## Search over share of Se replaced by S for a target lattice parameter a of In4Se3 (Pnnm)

Task: find the share of Se replaced by S at which In4Se3 (Pnnm) has a lattice parameter a of 11.99 Å ± 0.01 Å, using LDA in the unnamed code. You can run the calculation at 0, 8.3, 58.3, 83.3 and 100 %, but at no other setting.

At 0 %, the first result is 12.12 Å.

The first run used an end setting of the range and its result was too high, so only settings on one side remain. The next is 58.3 %, which gives 12.00 Å.

The result is close enough to 11.99 Å, and the search ends here.